For NaMoO3 (R-3c), the question was which biaxial strain in the (0001) plane would bring the mean nearest-neighbour distance to 2.0473 Å, within 0.0020 Å. Runs with PBEsol in Quantum ESPRESSO were made to settle it. Runs could be carried out only at -0.5, 0, +0.5 and +1 %, so the search was restricted to these settings.

Starting at 0 %, we found 2.0590 Å.

Given a value that was too high, and given that stretching a crystal usually moves its atoms apart, the search moved to −0.5 %. The calculation returned 2.0482 Å. This was within the tolerance of the target, and the search ended after two runs.